For Ti2AlCu (Cmmm), a Fermi velocity of 2.95 ×10⁵ m/s is targeted, with a tolerance of 0.02 ×10⁵ m/s. The strain along [100] under uniaxial stress is varied, and each setting is calculated with PBE in FLEUR. Structural relaxation preceded these calculations and was done with r2SCAN. The available runs cover the settings 0, +1.2, +2.4 and +3.6 %. No other setting can be run.

The search begins at +3.6 %, which gives 2.75 ×10⁵ m/s.

The first run was made at an extreme setting. Its result was too low. This left only the settings on one side as candidates. The next choice was +2.4 %, which gave 2.83 ×10⁵ m/s.

The change was in the right direction but insufficient. The search continues at +1.2 %, which yields 2.90 ×10⁵ m/s.

Drawing a straight line through the last two points places the target near +0.3 %. At 0 %, the nearest setting, the result is 2.98 ×10⁵ m/s.

The target of 2.95 ×10⁵ m/s lies between the results for 0 % and +1.2 %. These two settings are neighbours among those available. Neither result lies within the tolerance. The closer of the two is 0 %, with 2.98 ×10⁵ m/s. A straight line between the two results reaches the target at about +0.4 %.